# Effective electron mass of crystals of space group Imm2: selection of a candidate

The question is which of 8 crystals of space group Imm2 has an effective electron mass within 0.01 mₑ of 0.16 mₑ. PBEsol calculations in Quantum ESPRESSO are done for one candidate at a time.

For each candidate, the minimum direct gap is already known from earlier calculations and is shown in the table.

```
candidate  minimum direct gap (eV)
SiGeSn2O8                      1.7
Al3BiAs2                       0.6
Zn7Se6S                        1.3
YScGaN3                        1.6
Zn3Te2Se                       1.0
Al2InSb3                       0.8
Mg4Cd3O7                       1.2
AlIn4AsP4                      0.7
```

The choice was guided by earlier results for crystals of space group Imm2, in which a larger minimum direct gap mostly comes with a larger effective electron mass. The first candidate is Al2InSb3, with an effective electron mass of 0.05 mₑ. The result is too low, so a crystal with a larger minimum direct gap is chosen next: Mg4Cd3O7, with 1.2 eV. It gives 0.24 mₑ. A straight line through the last two results puts the target at a minimum direct gap of about 1.0 eV. Of the candidates left, Zn3Te2Se comes nearest, with 1.0 eV, and it gives 0.09 mₑ. Based on the results and the rule used to guide the search, the crystal sought should have a minimum direct gap between 1.0 eV and 1.2 eV. None of the remaining candidates falls within these limits, so the search was stopped. The nearest value came from Zn3Te2Se (0.09 mₑ).